**Setting the lattice parameter c of MgGeSn2O4 (Cm): a search over pressure**

MgGeSn2O4 (Cm): the pressure is sought at which the lattice parameter c equals 11.290 Å within 0.008 Å. Runs use rev-vdW-DF2 in VASP. The available settings are limited to 0, 0.5, 1 and 2 GPa.

The first run, at 0 GPa, gives 11.448 Å. Current result: too high. Because pressure usually shortens the lattice parameters, the search moves to 1 GPa. Result: 11.340 Å. Not far enough yet. Continuing in the same direction to 2 GPa: 11.293 Å. The target was 11.290 Å. This result is within tolerance, and the search stops here.